Searching crystals with the fcc structure for a target Young's modulus

Can one of 10 crystals with the fcc structure reach a Young's modulus of 124.07 GPa? A match within 7.00 GPa counts. We test candidates one after another with optB88-vdW, run in VASP 6.6.1.

Earlier calculations give the volume per atom of each candidate. The table lists them.

| candidate | volume per atom (Å³) |
|---|---|
| Zr | 22.92 |
| Cu | 11.92 |
| Ni | 10.80 |
| Pt | 15.76 |
| Hf | 22.10 |
| Rh | 14.05 |
| Au | 18.00 |
| Al | 16.64 |
| Ti | 17.00 |
| Ag | 17.60 |

A rule of thumb guides the next pick. In earlier results for crystals with the fcc structure, those with a larger volume per atom mostly have a lower Young's modulus.

For Rh, the first candidate, the Young's modulus is 380.76 GPa. Too high. Hf has a larger volume per atom, namely 22.10 Å³, so it comes next. It gives 120.30 GPa. The result is within the tolerance of the target value. This crystal is the answer.